Using PBE in VASP, we searched for the pressure at which the change in volume per atom of In5Cu2 (I4/mmm) equalled −9.7 % within 0.4 %. Only 2, 4, 6 and 8 GPa were open to calculation, so the answer had to be chosen from among these values.

The first run, at 4 GPa, gave −6.9 %.

As the first value was too high and its trend unknown, a second run was made at 2 GPa, which gave −3.8 %.

The linear estimate from the last two runs was about 5.8 GPa. The closest setting available was 6 GPa, and it gave −9.6 %.

The result was close enough to −9.7 %, within the tolerance, and the search stopped here.